# A screen of crystals of space group P-3m1 by maximum zone-centre phonon frequency without LO shift

The target is a maximum zone-centre phonon frequency without LO shift of 417.7 cm⁻¹, within 20.0 cm⁻¹. There are 12 crystals of space group P-3m1 to choose from. Candidates are calculated one by one, using PET-OMAD-S in UPET.

Each candidate's mean nearest-neighbour distance comes from an earlier calculation. The table gathers these values.

| candidate | mean nearest-neighbour distance (Å) |
|---|---|
| SrCd2Sb2 | 2.9553 |
| Ge3Te2S | 2.8282 |
| Al3Cu2 | 2.4591 |
| CuAuSn2 | 2.6708 |
| Nb2BiSbS4 | 2.5450 |
| CaZn2As2 | 2.5982 |
| BaMg2As2 | 2.8246 |
| NbBiTe2 | 2.9653 |
| Si5Ge | 2.3603 |
| Al2GaN3 | 2.0435 |
| NbPbC2 | 2.1479 |
| HfTa5C6 | 2.2259 |

For crystals of space group P-3m1, earlier results link two properties. When the mean nearest-neighbour distance is larger, the maximum zone-centre phonon frequency without LO shift is mostly lower. The search follows this trend. SrCd2Sb2 is calculated first. The result is 139.7 cm⁻¹. That is too low. So the next crystal should have a smaller mean nearest-neighbour distance. The choice is Nb2BiSbS4, with a mean nearest-neighbour distance of 2.5450 Å. It gives 411.0 cm⁻¹. This crystal meets the target of 417.7 cm⁻¹. The search is complete.